Candidates: 11 crystals of space group Cmmm. Wanted: a density of 2.168 g/cm³, tolerance 0.300 g/cm³. The density is computed candidate by candidate with PBE in the unnamed code. Already available for all candidates: the mean atomic mass.

| candidate | mean atomic mass (u) |
|---|---|
| ZrTi3C4 | 35.4 |
| HfMo | 137.2 |
| BaZr2O5 | 50.0 |
| SbP5 | 46.1 |
| Al4Cl | 28.7 |
| SbSe4 | 87.5 |
| Zr3W | 114.4 |
| Si6Ge | 34.4 |
| TiMoSi4 | 42.7 |
| MgB4C | 13.3 |
| GeSn3O8 | 46.4 |

Guide for this search: among crystals of space group Cmmm, those with a higher mean atomic mass mostly have a higher density. This comes from earlier results.

1. Starting candidate: SbSe4, with 4.684 g/cm³.
2. The result is above the target. GeSn3O8 has a lower mean atomic mass (46.4 u) and is tried next. It gives 6.506 g/cm³.
3. GeSn3O8 went the wrong way. So the mean atomic mass alone does not decide the result. The search continues. Since the value lies above the target, we turn to a crystal with a lower mean atomic mass, namely MgB4C with 13.3 u, and obtain 2.260 g/cm³.

The target was 2.168 g/cm³. This crystal meets it. No further candidates are needed.